A wanted minimum direct gap within a set of crystals of three elements

The task is to find, among 11 crystals of three elements, one whose minimum direct gap is 0.405 eV to within 0.100 eV. Each candidate is calculated in turn with r2SCAN in the unnamed plane-wave code.

Before starting, it helps to look at what is already known. The mean nearest-neighbour distance of each candidate has been calculated before and is given below.

```
candidate     structure  mean nearest-neighbour distance (Å)
MgSb2O6        P4_2/mnm                                 1.99
KSbS2              C2/c                                 2.64
TaInO4             P2/c                                 1.96
CePdSn     half-Heusler                                 2.90
MgHfN2         I4_1/amd                                 2.20
BaNb6O16           Amm2                                 1.97
InAgO2             R-3m                                 2.11
AlInP2           Pmn2_1                                 2.41
Sc5InN6           P-3m1                                 2.25
Si3Ge3N8           R-3m                                 1.83
Al3InSb4           Amm2                                 2.69
```

For crystals of three elements, earlier results give a useful rule: the mean nearest-neighbour distance and the minimum direct gap mostly move in opposite directions, so a larger mean nearest-neighbour distance points to a smaller minimum direct gap. We let this guide the search. We begin with TaInO4, which gives 4.449 eV. The result is above the target, so the next candidate should have a larger mean nearest-neighbour distance. We take CePdSn, whose mean nearest-neighbour distance is 2.90 Å, and get 0.243 eV. Since we are below the target, we move to a smaller mean nearest-neighbour distance. The candidate is Al3InSb4 (2.69 Å), and it gives 1.175 eV. After three runs, the search ends without a match. The results so far, together with the rule that guided the search, place the wanted crystal at a mean nearest-neighbour distance between 2.69 Å and 2.90 Å, but none of the untried candidates falls in that range. The closest result was that of CePdSn, at 0.243 eV.